The question is which pressure brings the maximum atomic spin moment of Cr4AlCuS8 (F-43m) to 2.852 μB, with a tolerance of 0.005 μB. It is answered with PBE calculations in VASP 6.6.1. No runs can be made at settings other than 0, 4, 8 and 12 GPa.

The initial run is at 0 GPa. It gives 2.953 μB. The first run used the setting at one end of the range. Its value was too high. Only settings on one side are left, so 4 GPa is next. It gives 2.921 μB. The last two runs define a straight line that meets the target at about 12.6 GPa. Running at the nearest available setting, 12 GPa, gives 2.852 μB. This is within the tolerance, and the search ends here.